# Matching a wanted volume per atom in CdCN2 (R-3m) by changing the biaxial strain in the (0001) plane

For CdCN2 (R-3m), I look for the biaxial strain in the (0001) plane at which the volume per atom comes to 12.931 Å³, within 0.020 Å³, using PBEsol in the unnamed code. I can run the calculations at -1, -0.5, 0, +0.5 and +1 % and at no other settings.

Starting at -1 %, I get a value of 12.835 Å³. So far the value comes out too low. I choose 0 % next because stretching a crystal usually gives it more volume, and it gives 13.015 Å³. The linear estimate from the last two runs puts the target at about -0.47 %. At -0.5 %, the closest setting I can use, the value is 12.925 Å³. That is within the tolerance, and the search stops here.